We searched 14 films with (10-10) faces for one with a surface energy of 0.68 J/m², within 0.10 J/m², calculating the surface energy of each candidate in turn with LDA in VASP. The table below gives the mean nearest-neighbour distance for each candidate, taken from calculations made earlier.

| candidate | crystal structure | film | mean nearest-neighbour distance (Å) |
|---|---|---|---|
| NiPt(10-10) | R-3m | 3.8 Å | 2.45 |
| MgS(10-10) | P6_3mc | 6.9 Å | 2.35 |
| AlN(10-10) | wurtzite | 10.7 Å | 1.83 |
| LiAuSn2(10-10) | P-3m1 | 7.4 Å | 2.67 |
| MgSn2Br6(10-10) | P-31m | 12.2 Å | 2.68 |
| MoN(10-10) | NiAs type | 10.0 Å | 2.10 |
| Ru(10-10) | hcp | 7.0 Å | 2.58 |
| ZrMo2N3(10-10) | P6_322 | 4.3 Å | 2.05 |
| CrSb(10-10) | NiAs type | 13.5 Å | 2.64 |
| Zr2HfN3(10-10) | P-3m1 | 8.3 Å | 2.13 |
| HfTi2CN2(10-10) | P-3m1 | 8.0 Å | 2.01 |
| LiCu2Sn(10-10) | P6_3/mmc | 3.6 Å | 2.43 |
| Ba2TiNbS6(10-10) | P-3m1 | 11.5 Å | 2.54 |
| YSc2N3(10-10) | P-3m1 | 11.2 Å | 2.12 |

Earlier results for films with (10-10) faces showed that those with a larger mean nearest-neighbour distance mostly had a lower surface energy, and this guided the choice of candidates.

First, LiCu2Sn(10-10) was calculated, giving a surface energy of 1.60 J/m². Because the last result was too high, CrSb(10-10), with a larger mean nearest-neighbour distance of 2.64 Å, was calculated next and gave 1.39 J/m². Since the value was too high, the next candidate had a larger mean nearest-neighbour distance. This was MgSn2Br6(10-10), with a mean nearest-neighbour distance of 2.68 Å, and it gave 0.24 J/m². The value fell short of the target, so the search turned to a crystal with a smaller mean nearest-neighbour distance, LiAuSn2(10-10) at 2.67 Å. The result was 0.72 J/m². With this result close enough to 0.68 J/m², the search among the crystals was complete.